Searching over isotropic strain for a target volume per atom in AlRu (CsCl type)

For AlRu (CsCl type) I wanted the isotropic strain at which the volume per atom reaches 13.80 Å³, within 0.10 Å³. I searched for it with r2SCAN calculations in the unnamed plane-wave code. Runs can be done at -5.14, 0, +1.33 and +1.92 % and at no other setting.

The first run, at 0 %, gave 13.26 Å³. The current value is too low. A stretched lattice has more volume per atom, so I chose +1.92 % as the next setting. It gave 14.05 Å³. Drawing a straight line through the last two results, I expected the target near +1.31 %. The closest setting I could use was +1.33 %, which gave 13.80 Å³. Since this lies within the tolerance, no further runs were needed. The search took three runs in total.